# Tuning the strain normal to the plane of Al2AsP (R3m) by biaxial strain in the (0001) plane

The strain normal to the plane of Al2AsP (R3m) is to be brought to 0.563 %, within 0.060 %, by choosing the biaxial strain in the (0001) plane. The calculations use VASP 6.6.1 with PBEsol. Calculations can be done at -1, -0.5, +0.5 and +1 % and at no other setting.

The first value, obtained at +0.5 %, is −0.273 %.

It is known that a crystal that is stretched in a plane usually gets thinner across it. With the current value too low, the search continues at −0.5 %, which yields 0.278 %.

The last two runs, joined by a straight line, point to about −1.02 %. At −1 %, the nearest setting available, the result is 0.559 %.

The result lies close enough to 0.563 %, so the search stops after three runs.